I want to find which of 16 crystals that contain antimony has a density of 6.218 g/cm³, within 0.100 g/cm³. I calculate the density one candidate at a time with PET-OMat-S in UPET. For each candidate the table gives the known mean atomic mass.

\begin{tabular}{lr}
\hline
candidate & mean atomic mass (u) \\
\hline
AlGaBi4Sb6 (Pm) & 139 \\
CdCo2Sb2P6O24 (R-3) & 30 \\
BSbP2 (P3m1) & 49 \\
CaGa2Sb2 (R-3m) & 85 \\
SbNO (P2\_1/c) & 51 \\
KMgSb (P6\_3mc) & 62 \\
LiLaCdSb2 (Pmmm) & 100 \\
Mn2NiAuSb2 (R3m) & 102 \\
Al2Ga2SbAsP2 (P-4) & 57 \\
Sr4Sn2BiSbP4 (I4mm) & 87 \\
Mn2CdPdSb2 (R3m) & 95 \\
GaSb (I-4m2) & 96 \\
Y2BiSb (R-3m) & 127 \\
Al2Ga2Sb3As (Fmm2) & 79 \\
GaInSbN (R3m) & 80 \\
AlIn2Sb2P (P3m1) & 89 \\
\hline
\end{tabular}

Earlier results for crystals that contain antimony show that those with a higher mean atomic mass mostly have a higher density. I use this to guide the choice.

The first run, on Y2BiSb, gives 6.845 g/cm³.

Too high, so I move to a lower mean atomic mass and pick Mn2NiAuSb2 (102 u). The result is 8.533 g/cm³.

The rule of thumb fails for Mn2NiAuSb2: the result moved away from the target. Clearly the mean atomic mass is not all that matters. I keep searching. To bring the value down I go to a lower mean atomic mass: KMgSb at 62 u gives 2.541 g/cm³.

The last two results define a straight line that reaches the target at a mean atomic mass of about 87 u. Of the candidates not yet calculated, Sr4Sn2BiSbP4 (87 u) is closest, and its result is 4.853 g/cm³.

Drawing a straight line through the two most recent results, the target corresponds to a mean atomic mass of roughly 102 u. Of the candidates left, LiLaCdSb2 (100 u) is nearest, and its result is 6.266 g/cm³.

So this is the one, found after five runs.